### Biaxial strain in the (100) plane and the volume per atom of Hf2S3O (P2_1)

Calculations with PBE in CP2K 2026.2 show at which biaxial strain in the (100) plane the volume per atom of Hf2S3O (P2_1) comes to 18.499 Å³, within 0.020 Å³. Only the settings -2.4, -1.6, -0.8 and 0 % are available for runs.

First, a run at 0 %. It gives 18.889 Å³. A value that is too high calls for a change of setting. Since stretching a crystal usually gives it more volume, the change went toward -1.6 %. This gave 18.620 Å³. A straight line through the last two runs reaches the target at about -2.32 %. The nearest available setting is -2.4 %. It gives 18.485 Å³. The result lies within the tolerance. No further runs are needed.

The runs are collected below in the order in which they were done.

```
strain (%)  volume per atom (Å³)
0                         18.889
-1.6                      18.620
-2.4                      18.485
```